## Biaxial strain in the (010) plane as a route to a target minimum direct gap in Bi3SbTe4Se2 (Pm)

For Bi3SbTe4Se2 (Pm), we seek the biaxial strain in the (010) plane at which the minimum direct gap comes to 0.63 eV within 0.02 eV, using evGW0@r2SCAN calculations in VASP. All structures were first relaxed with HSE06+D3 and then used for these calculations. Calculations are available only at -2, -1, 0, +1 and +2 %, so the answer must be chosen from these settings.

A first calculation at 0 % yields 0.54 eV.

The value is too low so far, and the direction of change is not yet known, so +2 % is tried next. The result is 0.70 eV.

A straight line through the last two runs reaches the target near +1.1 %. The nearest available setting, +1 %, gives 0.64 eV.

With this result inside the tolerance, the search stops.

All runs discussed so far are collected in the following table in chronological order.

| strain (%) | minimum direct gap (eV) |
|---|---|
| 0 | 0.54 |
| 2 | 0.70 |
| 1 | 0.64 |